# Finding a target electron affinity among films with (001) faces that contain oxygen

Which of 12 films with (001) faces that contain oxygen has an electron affinity of 1.308 eV, within 0.100 eV? We calculate the electron affinity with HSEsol in VASP 6.6.1, one candidate at a time. All structures were relaxed with PBEsol before these calculations. Each candidate already has a calculated band gap. The values are these:

| candidate | crystal structure | film | band gap (eV) |
|---|---|---|---|
| TaAlTeO3(001) | – | 10 Å, Te at the surface | 0.6 |
| SnSO(001) | P2_13 | 5.7 Å | 1.4 |
| TaAlSeO3(001) | – | 10 Å, Se at the surface | 1.9 |
| Sr2TiO4(001) | I4/mmm | 18.8 Å | 3.5 |
| SnO2(001) | rutile | 8.0 Å | 2.1 |
| TaInO4(001) | P2/c | 7.8 Å | 4.2 |
| HfTiO4(001) | P2/c | 10.1 Å | 3.7 |
| AlGaCu2O4(001) | Pnnm | 5.8 Å | 2.6 |
| BeO(001) | P4_2/mnm | 6.7 Å | 6.9 |
| ZnO(001) | rock salt | 10.7 Å | 2.4 |
| TiGe2O6(001) | C2 | 11.6 Å | 5.3 |
| TiO2(001) | P4_2/mnm | 5.9 Å | 4.2 |

Earlier results for films with (001) faces that contain oxygen show a trend: as the band gap grows, the electron affinity mostly falls. This trend steers the choice of the next candidate. The first candidate is SnO2(001), with an electron affinity of 5.609 eV. The result exceeds the target. We move to a larger band gap and pick BeO(001) (6.9 eV), which gives 1.351 eV. That is within the tolerance, so this crystal is the one sought. The search stops here.